This page tracks a search for the strain along [111] under uniaxial stress that brings the density of states near the Fermi level of V3Ge (Pm-3n) to 1.319 states/eV per atom within 0.004 states/eV per atom, with each run done in GPAW at the r2SCAN level. Runs are only possible at the following settings: 0, +1, +2 and +3 %.

A first run at 0 % comes out at 1.407 states/eV per atom. Since the extreme setting we began with gave a value that was too high, the search could only proceed in one direction. Running +1 % next gave 1.392 states/eV per atom. The last step went the right way but not far enough, so the next run goes further, to +2 %. It gives 1.360 states/eV per atom. A linear estimate based on the last two runs suggests about +3.3 %, so the next run is at +3 %, which comes out at 1.321 states/eV per atom. This meets the tolerance, and the search is finished.